# Finding the biaxial strain in the (001) plane at which ZnO (zinc blende) reaches a wanted mean nearest-neighbour distance

At which biaxial strain in the (001) plane does the mean nearest-neighbour distance of ZnO (zinc blende) reach 1.981 Å, within 0.001 Å? We answer this with r2SCAN calculations in VASP 6.6.1. Runs can be performed at -2, -1, 0, +1 and +2 %, but not at any intermediate setting.

The first calculation, at 0 %, yields 1.976 Å. Given that stretching a crystal usually moves its atoms apart, we step from a result that is too low to +1 %. There we find 1.979 Å.

A straight line through the last two runs reaches the target at about +1.7 %. The nearest available setting, +2 %, gives 1.981 Å. That result meets the target of 1.981 Å within the tolerance, and we stop after three runs.